Of 10 crystals of space group I4/mmm, the one whose effective electron mass equals 0.495 mₑ to within 0.010 mₑ is to be identified. Calculations are done singly, with PBE using VASP.

For each candidate, the band gap is available from earlier work and is summarised here.

```
candidate    band gap (eV)
Sr4Sb2O                1.0
Li4AgBr5               1.6
ZnPb2S3                0.4
Ba4CdO5                1.7
NaAgSe                 1.5
Ba4CaO5                2.1
Na2Li4CdCl8            4.2
Ba3Zr2S7               0.5
Mg4CBr4                0.9
Zr3Hf2O10              3.4
```

Earlier results for crystals of space group I4/mmm show that those with a larger band gap mostly have a larger effective electron mass. This trend guides the choice of candidates here.

For Ba3Zr2S7, the first candidate, the calculation gave 0.261 mₑ. As the value is too low, the search moved to a larger band gap, choosing Ba4CdO5 (1.7 eV). The calculation gave 0.490 mₑ. The result matches the target of 0.495 mₑ, so this is the crystal that was looked for. The search took two runs.